Among 13 crystals that contain tin, I search for a maximum zone-centre phonon frequency without LO shift of 629.1 cm⁻¹ within 30.0 cm⁻¹, using MACE-MPA-0 in MACE for one candidate after another. Earlier calculations provide the volume per atom for each candidate, as follows.

| candidate | structure | volume per atom (Å³) |
|---|---|---|
| ZrTiSn2O6 | Fm-3m | 13.41 |
| Zr3SnPb2O9 | P4/mmm | 14.82 |
| CsSnPbI5 | Fmmm | 44.81 |
| Ba3ZrSn2O9 | Cmmm | 14.92 |
| Ge4SnC | P2_1 | 20.31 |
| InSnO4 | I-4m2 | 15.17 |
| ZrSn2PbO6 | Fm-3m | 15.00 |
| Ba2RuSnO6 | P4/mmm | 14.15 |
| CdAg2Sn | P3m1 | 21.53 |
| InNiSn2 | P-6m2 | 23.00 |
| Zr2HfSnS8 | I-4 | 20.98 |
| SnO2 | Pbcn | 12.29 |
| Ni3Ag2Sn2 | C2/m | 17.68 |

Earlier results for crystals that contain tin show that those with a larger volume per atom mostly have a lower maximum zone-centre phonon frequency without LO shift. I used this to choose among the candidates.

For SnO2, the first candidate, I get 680.4 cm⁻¹. To bring the value down, I pick Ba2RuSnO6, with a larger volume per atom (14.15 Å³), and get 620.5 cm⁻¹. This crystal meets the target of 629.1 cm⁻¹, which ends the search.